**Selecting one of the crystals of space group P-4m2 by its mean nearest-neighbour distance**

The task is to find, among 9 crystals of space group P-4m2, one with a mean nearest-neighbour distance of 2.1896 Å ± 0.0300 Å. Candidates are calculated one by one with PET-OMat-S in UPET.

The candidates and their known mean atomic mass are as follows:

| candidate | mean atomic mass (u) |
|---|---|
| AlPtW6 | 165.64 |
| HfCoNi | 98.71 |
| MnHgS2 | 79.91 |
| KCuMoN2 | 45.32 |
| Hf4TiSi2SnO16 | 49.70 |
| Nb5MnGe2 | 83.09 |
| La2InNiSb4 | 117.30 |
| FeCo3Ni3Pd | 64.39 |
| LiLa2NiSb4 | 103.81 |

The candidates are crystals of space group P-4m2. In earlier results for such crystals, a higher mean atomic mass mostly went with a larger mean nearest-neighbour distance. This rule guides the search.

The first calculation, for La2InNiSb4, gives 3.0371 Å. That is too high. The next candidate has a lower mean atomic mass. It is KCuMoN2, at 45.32 u, and it gives 2.2078 Å. This is the crystal sought. The search took two runs.